Task: among 10 crystals with the wurtzite structure, find one with a minimum direct gap of 2.40 eV ± 0.10 eV. Each candidate is calculated separately with PBEsol in GPAW. Relaxation of the structures had been done earlier, with r2SCAN.

The mean atomic mass of each candidate is already known:

| candidate | mean atomic mass (u) |
|---|---|
| AlP | 29 |
| AlSb | 74 |
| AlN | 20 |
| BeO | 13 |
| SiC | 20 |
| ZnS | 49 |
| MgS | 28 |
| ZnO | 41 |
| InP | 73 |
| ZnSe | 72 |

Guide for the choice: in earlier results for crystals with the wurtzite structure, the minimum direct gap was mostly smaller where the mean atomic mass was higher.

The calculation for ZnO, the first candidate, yields 0.68 eV.

The result is below the target. We move to a lower mean atomic mass and take SiC (20 u), which gives 3.92 eV.

A straight line through the last two results puts the target at a mean atomic mass of about 30 u. Nearest among the rest is AlP (29 u), which gives 2.37 eV.

The target is met by AlP, at 2.37 eV, found after three runs.